Search over thickness of a film with (010) faces for GaCuSeS (Cc): the ionisation energy should come to 5.266 eV within 0.010 eV. Calculations: PBEsol, GPAW. Calculations can be done at 3.8, 7.7, 11.5 and 15.4 Å only.

At 3.8 Å the calculation gives 5.718 eV. First run at an extreme setting: the value is too high. All remaining settings lie on one side of it. Next is 7.7 Å, with a result of 5.287 eV. Right direction, not far enough. Next at 15.4 Å: 5.192 eV. The target lies between the results at 7.7 Å and 15.4 Å, so the next run is at 11.5 Å: 5.261 eV. That is near enough to 5.266 eV, so the search ends after four runs.

The runs described so far, in the order they were made:

```
thickness (Å)  ionisation energy (eV)
3.8                             5.718
7.7                             5.287
15.4                            5.192
11.5                            5.261
```